The aim here is to find the biaxial strain in the (11-20) plane at which AlGaIn2O6 (P-6m2) has a mean nearest-neighbour distance of 2.008 Å, within 0.002 Å, using PBE calculations in VASP 6.6.1. Calculations can be carried out only at -1.5, 0, +1.5 and +3 %, so any answer is restricted to these settings.

We start at −1.5 %, which gives 1.965 Å. At this point the result is too low. It is known that stretching a crystal usually moves its atoms apart, so the search moves to 0 %, obtaining 1.985 Å. The last two runs, joined by a straight line, point to about +1.7 %. Running at the nearest available setting, +1.5 %, gives 1.997 Å. A straight line through the last two runs reaches the target at about +2.9 %. The nearest available setting is +3 %, which gives 2.007 Å. This meets the target of 2.008 Å within the tolerance, which concludes the search.